Search among crystals that contain gallium for a prescribed bulk modulus

Target: a bulk modulus of 205.3 GPa within 7.0 GPa, among 12 crystals that contain gallium. Each candidate was calculated individually with r2SCAN+D3(BJ) using the unnamed plane-wave code. For each candidate, the mean nearest-neighbour distance is available from earlier calculations and is given in the following table.

```
candidate   structure  mean nearest-neighbour distance (Å)
Ga4TeSe2S          Cm                               2.4367
GaSe            P-6m2                               2.4429
GaGeTe3         P-31m                               2.5944
Sc3Ga2InN6         R3                               2.0083
ScAlGa4N6          Cm                               1.9316
La2AlGaO6        C2/m                               2.0104
GaInGe2Te6       P312                               2.6119
Ga4Te3S            Cm                               2.4903
GaInN2           R-3m                               2.1825
Sc3GaIn2N6         R3                               2.0402
GaS               R3m                               2.3256
AlGa2N3        Cmc2_1                               1.8994
```

Earlier results for crystals that contain gallium show that those with a larger mean nearest-neighbour distance mostly have a lower bulk modulus. This trend guided the choice of candidates. The first candidate is GaInGe2Te6, with a bulk modulus of 27.1 GPa. Since the value falls short of the target, Sc3GaIn2N6 was taken next because of its smaller mean nearest-neighbour distance of 2.0402 Å. The result is 147.4 GPa. This is below the target, so a crystal with a smaller mean nearest-neighbour distance was chosen next: AlGa2N3, whose mean nearest-neighbour distance is 1.8994 Å. It gives 205.8 GPa. The result matches the target of 205.3 GPa within the tolerance, so this is the crystal sought.